At which shear strain between [11-20] and [0001] does the mean nearest-neighbour distance of MoP (WC type) equal 2.423 Å, within 0.002 Å? PBEsol calculations in Quantum ESPRESSO 7.5 are used to answer this. Runs are available at 0, +1.2, +2.4 and +3.6 % and at no intermediate or further settings.

The first calculation is done at 0 % and gives 2.437 Å. With the first run at the edge of the range giving too high a value, the search could only move in one direction. +2.4 % was therefore used next and gave 2.412 Å. A straight line through the last two runs reaches the target at about +1.3 %. The nearest available setting is +1.2 %, which gives 2.424 Å. This is sufficiently close to the target of 2.423 Å, so the search ends after three runs.

The table below lists all runs described above in the order in which they were carried out.

| strain (%) | mean nearest-neighbour distance (Å) |
|---|---|
| 0 | 2.437 |
| 2.4 | 2.412 |
| 1.2 | 2.424 |